## Screening crystals of three elements for a target effective hole mass

Among 11 crystals of three elements, we searched for one with an effective hole mass of 1.88 mₑ, within 0.08 mₑ, calculating one candidate at a time with VASP at the TPSS level.

The minimum direct gap of each candidate is known from earlier calculations and is listed in the following table.

\begin{tabular}{lr}
\hline
candidate & minimum direct gap (eV) \\
\hline
LiInO2 (I4\_1/amd) & 2.52 \\
ScAl3O6 (Cm) & 4.50 \\
Y2GaN3 (Cm) & 1.21 \\
CaMg2Bi2 (P-3m1) & 0.62 \\
LiGaO2 (I4\_1/amd) & 3.73 \\
HfTiO4 (I4\_1md) & 2.55 \\
Al3As2P (P3m1) & 2.38 \\
YNbO4 (P2\_1) & 2.67 \\
Ga3InP4 (P3m1) & 0.94 \\
MgZn3O4 (I-42m) & 1.35 \\
Al2SbAs (P-4m2) & 0.82 \\
\hline
\end{tabular}

Since earlier results for crystals of three elements show that a larger minimum direct gap mostly goes with a larger effective hole mass, the candidates are chosen with this in mind.

1. Calculated first, CaMg2Bi2 has an effective hole mass of 0.10 mₑ.
2. Since the result falls short of the target, we moved to a larger minimum direct gap and calculated YNbO4 (2.67 eV), obtaining 1.91 mₑ.

This crystal is therefore the one that was looked for, and the search ends after two runs.